To find at which biaxial strain in its plane the mean nearest-neighbour distance of ZrHfTeSe3 (single layer) comes to 2.694 Å, within 0.001 Å, we ran calculations with PBEsol in VASP. Only the settings -0.5, 0, +0.5 and +1 % can be used for the calculations.

The search begins at 0 %. The result is 2.687 Å. The value so far is too low. Since stretching a crystal usually moves its atoms apart, the next run moves to +0.5 %, which gives 2.691 Å. A straight line through the last two runs reaches the target at about +0.88 %. The nearest available setting is +1 %, which gives 2.694 Å. With this result inside the tolerance, the search for 2.694 Å is complete after three runs.